The question here is at which biaxial strain in the (111) plane the density of LiAu (CsCl type) reaches 11.16 g/cm³, to within 0.03 g/cm³. We answer it with r2SCAN calculations in GPAW 26.7.0. The set of possible runs is fixed: 0, +1, +2 and +3 %.

A first calculation at 0 % yields 11.31 g/cm³. So far the result is too high, and we know that stretching a crystal usually lowers its density. That points to +1 % as the next setting. It gives 11.14 g/cm³.

The result lies within the tolerance, which ends the search after two runs. An interpolation between the runs puts exactly 11.16 g/cm³ at roughly +0.88 %.